Locating a prescribed maximum atomic spin moment within crystals of space group P6_3cm

This search runs through 9 crystals of space group P6_3cm one at a time, calculating the maximum atomic spin moment with PBE in VASP, until one gives 2.94 μB within 0.10 μB. The table lists the volume per atom of every candidate, taken from earlier calculations.

```json
[
  {"candidate": "Mg2ScNi", "volume per atom (Å³)": 18.6},
  {"candidate": "Mg8Fe3Sn", "volume per atom (Å³)": 19.5},
  {"candidate": "Y2InFe", "volume per atom (Å³)": 23.1},
  {"candidate": "Sc2ZnNi", "volume per atom (Å³)": 17.6},
  {"candidate": "LuFeO3", "volume per atom (Å³)": 12.0},
  {"candidate": "Li8CoS6", "volume per atom (Å³)": 17.8},
  {"candidate": "Li8CoO6", "volume per atom (Å³)": 9.6},
  {"candidate": "Mg2MnNi", "volume per atom (Å³)": 16.3},
  {"candidate": "Mg2MnCo", "volume per atom (Å³)": 16.1}
]
```

Previous results on crystals of space group P6_3cm indicate that the maximum atomic spin moment is mostly smaller when the volume per atom is larger. This trend directs the search.

First, Sc2ZnNi is calculated. Result: 0.00 μB.

The value is too low. The candidate Li8CoO6 has a smaller volume per atom, 9.6 Å³, and its result is 2.98 μB.

This matches 2.94 μB within the tolerance. The search ends here.